The aim is to find the strain along [1-100] under uniaxial stress for which SrAl2GaSi (P-3m1) has a uniaxial stress of 0.6 GPa, with a tolerance of 0.1 GPa. Each run is a calculation with PBE in the unnamed code. Keep in mind that runs exist for -2, -1, +1 and +2 % only.

A first calculation at +2 % yields 1.2 GPa. The value so far is too high. Since more stretching needs more tensile stress, the next run moves to -1 %, which gives -0.5 GPa.

A linear estimate from the last two runs puts the target near +0.9 %. We use the closest available setting, +1 %, and get 0.6 GPa. The result lies within the tolerance, and no further runs are needed.